### Searching crystals of space group Amm2 for a given density

Among 15 crystals of space group Amm2, we look for one with a density of 8.34 g/cm³, within 0.30 g/cm³, calculating each candidate separately with PBE in GPAW.

The candidates and their known values of the mean atomic mass are given below.

| candidate | mean atomic mass (u) |
|---|---|
| Ni2Pd2Pt2Si3 | 89.40 |
| Zr3Ta3Sn4 | 129.14 |
| Mg3Al5 | 25.98 |
| FePdB2 | 45.97 |
| Al2In6Te7S | 104.26 |
| Hf3TiO8 | 59.28 |
| Zn3BeTe4 | 89.44 |
| Zr3Ta3In4 | 127.58 |
| InAu2 | 169.59 |
| Li2Ta2P3Cl3 | 57.51 |
| Cd4Cu7Ag | 83.53 |
| Ta2Co3Mo3 | 103.32 |
| Cu3Ag3Sn2 | 93.96 |
| La2Ga4FeNi | 83.91 |
| Pd5IrSi2Ge | 94.79 |

Earlier results indicate that, for crystals of space group Amm2, the density is mostly higher where the mean atomic mass is higher. The choice of candidates follows this pattern.

1. Calculating Ta2Co3Mo3 first gives a density of 11.79 g/cm³.
2. The result lies above the target. The next candidate therefore has a lower mean atomic mass: Hf3TiO8, at 59.28 u, which gives 8.89 g/cm³.
3. A linear estimate from the last two results places the target near a mean atomic mass of 50.93 u. The closest remaining candidate is FePdB2 (45.97 u), which yields 8.17 g/cm³.

This crystal is the one that was looked for, and the search ends here.